### Screening of films that contain lithium for a given ionisation energy

Task: find which of 11 films that contain lithium has an ionisation energy of 5.269 eV, within 0.200 eV. The ionisation energy is calculated for one candidate at a time with HSE06@PBE in GPAW 26.7.0. The geometries were taken from a previous relaxation with LDA.

For each candidate, the band gap from earlier calculations is as follows.

| candidate | crystal structure | film | band gap (eV) |
|---|---|---|---|
| LiGaO2(11-20) | R-3m | 8.7 Å | 4.411 |
| Li2LuCl5(100) | I4/m | 12.1 Å | 4.993 |
| Li2ZrMoO6(11-20) | R-3 | 5.1 Å | 5.328 |
| Li2NbBiO6(11-20) | R-3 | 7.7 Å | 2.654 |
| NaLiNb2O6(0001) | – | 9 Å, Na at the surface | 5.527 |
| KLiNb2O6(0001) | – | 9 Å, K at the surface | 4.080 |
| LiBSe2(11-20) | P3m1 | 7.0 Å | 2.297 |
| Li2HfO3(100) | C2/m | 14.0 Å | 6.033 |
| Li3AlGa2O6(100) | C2/m | 8.6 Å | 3.865 |
| Li3Sb(11-20) | P6_3/mmc | 4.6 Å | 1.360 |
| RbLiO(11-20) | P6_3/mmc | 6.8 Å | 2.254 |

In earlier results for films that contain lithium, band gaps and ionisation energies mostly moved in the same direction: a larger band gap, a higher ionisation energy. This trend guides the selection here. Li2ZrMoO6(11-20) is calculated first and gives 8.149 eV. The result is too high. Li2NbBiO6(11-20), with a smaller band gap (2.654 eV), follows and gives 8.296 eV. The value for Li2NbBiO6(11-20) went the wrong way, which shows that band gap is not all that counts. The search proceeds. Since the result is above target, Li3Sb(11-20) is chosen for its smaller band gap of 1.360 eV. It gives 3.744 eV. The last two results, joined by a straight line, point to a band gap of roughly 1.794 eV. Next: RbLiO(11-20) (2.254 eV), result 3.156 eV. RbLiO(11-20) deviates from the expected trend: its value moved away from the target. Band gap alone does not determine the outcome. Continuing. Since the result is below target, LiBSe2(11-20) is chosen for its larger band gap of 2.297 eV. It gives 5.298 eV. This crystal meets the target, and no further candidates need to be checked.